This section asks one question. What pressure gives HfMoO5 (C2) a minimum direct gap of 1.951 eV, within 0.004 eV? Runs with PBE in SIESTA 5.4.2 settle it. We can compute results at 0, 2, 4 and 8 GPa, and at no other setting.

A first run at 0 GPa gives 1.863 eV.

The search started from an extreme setting. That run gave a value that was too low. All remaining settings therefore lie on one side. The next choice was 4 GPa, which gave 1.906 eV.

Drawing a straight line through the last two results gives about 8.2 GPa. The run at 8 GPa, the nearest setting, yields 1.950 eV.

The value falls within the tolerance. The search took three runs in all.

The table below lists all runs in the order they were made.

\begin{tabular}{lr}
\hline
pressure (GPa) & minimum direct gap (eV) \\
\hline
0 & 1.863 \\
4 & 1.906 \\
8 & 1.950 \\
\hline
\end{tabular}